## Tuning the volume per atom of CoNi4Si10 (R-3m) by strain along [0001] under uniaxial stress

The question was at which strain along [0001] under uniaxial stress the volume per atom of CoNi4Si10 (R-3m) reached 13.297 Å³, within 0.007 Å³. I answered it with calculations using MACE-MPA-0 in MACE. The set of settings open to calculation was -3, -2, -1 and 0 %, and nothing else.

Starting at -3 %, I got 13.204 Å³.

The result so far was too low, and stretching a crystal usually gives it more volume. That pointed to -1 % as the next setting, which gave 13.292 Å³.

The result was within the tolerance, which ended the search after two runs.